The aim is to find, among 11 crystals of two elements, one with a transverse speed of sound of 1.678 km/s to within 0.090 km/s. Candidates are calculated one after another using SevenNet-0 in SevenNet. The following table lists the volume per atom of each candidate, known from earlier calculations.

```
candidate	volume per atom (Å³)
RuO2 (Pa-3)	9.8
Si9C (I-4)	18.1
ScPd3 (Cu3Au type)	16.2
SnSe (rock salt)	27.8
LaZn (CsCl type)	26.6
SiSn (Imm2)	27.3
TiO2 (P4_2/mnm)	10.7
InRh (CsCl type)	17.0
Al4Co (R-3m)	15.0
GaSb (zinc blende)	30.0
HfN (zinc blende)	14.8
```

For crystals of two elements, earlier results indicate that the transverse speed of sound is mostly lower where the volume per atom is larger. This trend guides the choice. For the first candidate, SnSe, the transverse speed of sound comes out as 1.815 km/s. Too high a result leads to GaSb, a candidate with a larger volume per atom (30.0 Å³). The calculation gives 1.747 km/s. That crystal meets the target of 1.678 km/s, and the search stops here.